Among 13 crystals that contain lanthanum, we seek one whose volume per atom equals 14.71 Å³ within 0.30 Å³. The volume per atom is computed with PBE in VASP, for a single candidate per run. We already know the mean atomic mass of all candidates, as listed here.

\begin{tabular}{lrr}
\hline
candidate & structure & mean atomic mass (u) \\
\hline
NaLaSn2O6 & P4/mmm & 49.5 \\
La2SnS2N2 & P-6m2 & 69.8 \\
LaZnCo & Pnma & 87.7 \\
Ba2LaNi3O7 & Pmmm & 54.0 \\
La2YGaO6 & R-3 & 53.2 \\
La2Zr2O7 & Fd-3m & 52.0 \\
LaCu2Sn2 & P4/nmm & 100.7 \\
LaInGe & P6\_3/mmc & 108.8 \\
La2SmHo2Co15 & P4/mmm & 82.1 \\
LaAg3Si2 & P6/mmm & 86.4 \\
LaTaFe4Si4 & C2/m & 65.6 \\
LaMg2Ni9 & R-3m & 59.6 \\
CaLaTi2O6 & Fm-3m & 37.1 \\
\hline
\end{tabular}

Previous results for crystals that contain lanthanum suggest a rule we can use here: a higher mean atomic mass mostly comes with a larger volume per atom. We pick candidates accordingly. The first candidate is LaAg3Si2. Its volume per atom comes out as 20.00 Å³. The value exceeds the target. A candidate with a lower mean atomic mass is LaMg2Ni9 (59.6 u), and its result is 13.65 Å³. The last two results, on a straight line, point to a mean atomic mass of roughly 64.1 u. Among those left, LaTaFe4Si4 is closest (65.6 u). Result: 14.43 Å³. That meets the target of 14.71 Å³, so the search stops with this crystal.